Searching among films that contain carbon for a crystal with a set electron affinity

The task is to find, among 8 films that contain carbon, one with an electron affinity of 2.33 eV to within 0.10 eV. I run r2SCAN+rVV10 in VASP 6.6.1 for one candidate after another. For the structures, I used the result of a relaxation with PBEsol done before these runs. For each candidate, the band gap from earlier calculations is:

```
candidate,crystal structure,film,band gap (eV)
MoSi3C4(11-20),P3m1,6.2 Å,0.2
Al2CO(11-20),P-6m2,5.2 Å,2.1
KCaCO3F(11-20),–,"8 Å, O at the surface",4.6
SnC(10-10),wurtzite,"15.4 Å, H-capped",1.8
K3Ca3C3S2O7F3(11-20),–,"8 Å, S at the surface",3.9
SiC(10-10),NiAs type,5.0 Å,0.3
LiHC2O2(010),P-1,9.4 Å,3.4
Si6SnC(11-20),R3m,3.7 Å,0.2
```

Earlier results for films that contain carbon show that those with a larger band gap mostly have a smaller value of electron affinity. I use this to choose the next candidate. I start with MoSi3C4(11-20), which gives 4.88 eV. Above the target. A crystal with a larger band gap comes next, LiHC2O2(010) with 3.4 eV, giving 3.23 eV. The result is above the target. Next is KCaCO3F(11-20), with a larger band gap of 4.6 eV, which gives 1.51 eV. Linear estimate from the last two runs: a band gap of about 4.0 eV. Of those left, K3Ca3C3S2O7F3(11-20) (3.9 eV) is nearest and gives 1.89 eV. After four runs, I stopped the search at this point. The results so far and the rule guiding the search place the wanted crystal at a band gap between 3.4 eV and 3.9 eV, yet none of the candidates I have not tried falls in that interval. The closest result was that of K3Ca3C3S2O7F3(11-20), at 1.89 eV.